Mean nearest-neighbour distance of crystals that contain antimony: search for a target value

To find which of 13 crystals that contain antimony has a mean nearest-neighbour distance of 2.687 Å within 0.030 Å, candidates are calculated singly with PBEsol in the unnamed plane-wave code. Below, each candidate is listed with its known mean atomic mass.

\begin{tabular}{lr}
\hline
candidate & mean atomic mass (u) \\
\hline
InBSbN (R3m) & 65.3 \\
AlGa2InSb2As2 (Pm) & 84.3 \\
MgSiSb2 (I-42d) & 74.0 \\
AlGa2In3Sb6 (C222) & 103.5 \\
PbBiSbS3O3 (P1) & 75.8 \\
GaB3Sb2AsP (Pm) & 56.4 \\
Al6Sb3AsP2 (P31m) & 55.3 \\
LuSbO4 (I4\_1/a) & 60.1 \\
Ga4In3Sb7 (R3m) & 105.4 \\
AlIn3Sb3As (R3m) & 101.5 \\
Al4Sb3N (Cm) & 60.9 \\
Al5In3Sb4As4 (Cm) & 79.1 \\
GaIn5SbAs5 (P3m1) & 95.0 \\
\hline
\end{tabular}

Earlier data on crystals that contain antimony show that the mean nearest-neighbour distance is mostly larger where the mean atomic mass is higher. This holds for crystals that contain antimony and directs the search.

For Al4Sb3N, the first candidate, the mean nearest-neighbour distance comes out as 2.281 Å. This is too low, so a crystal with a higher mean atomic mass is next: AlGa2InSb2As2, at 84.3 u. It gives 2.522 Å. By a straight line through the two latest results, the target lies near a mean atomic mass of 100.3 u. The nearest remaining candidate is AlIn3Sb3As, with 101.5 u, which gives 2.637 Å. Since the value is below the target, Ga4In3Sb7 is chosen for its higher mean atomic mass of 105.4 u. Its result is 2.693 Å. The search ends with this crystal, which meets the target of 2.687 Å after four runs.